# Screening crystals that contain hafnium for a target minimum direct gap

You want to know which of 12 crystals that contain hafnium comes to a minimum direct gap of 3.540 eV, give or take 0.100 eV. I work through them one at a time with PBE in Quantum ESPRESSO 7.5.

From earlier calculations, the candidates have the following values of formation energy.

| candidate | formation energy (eV/atom) |
|---|---|
| RbLaZrHfO6 (Cm) | -3.2168 |
| Hf2NiPtGe2 (P-4m2) | -0.8347 |
| HfPbO3 (P4mm) | -2.5067 |
| SrZrHfPbO6 (F-43m) | -2.8883 |
| HfSi2N4 (Cc) | -1.0988 |
| SrHfO2F2 (R3m) | -3.5266 |
| HfSiO4 (P-42_1m) | -2.9070 |
| CaHfAl2O6 (P4/mmm) | -2.8859 |
| BaSr2Hf4PbO12 (I4/mmm) | -3.1501 |
| HfGaN2F (P-6m2) | -1.1698 |
| Ba2Hf2N3F3 (P-4m2) | -2.2939 |
| Hf4SeS7 (R3m) | -1.5409 |

The choice follows a trend from earlier results for crystals that contain hafnium: a higher formation energy mostly comes with a smaller minimum direct gap.

My first calculation is for Ba2Hf2N3F3 and gives 2.271 eV. Since the result lies below the target, I pick RbLaZrHfO6, whose formation energy is lower at -3.2168 eV/atom. It gives 3.570 eV. This meets the target 3.540 eV within the tolerance, and the search ends with this crystal.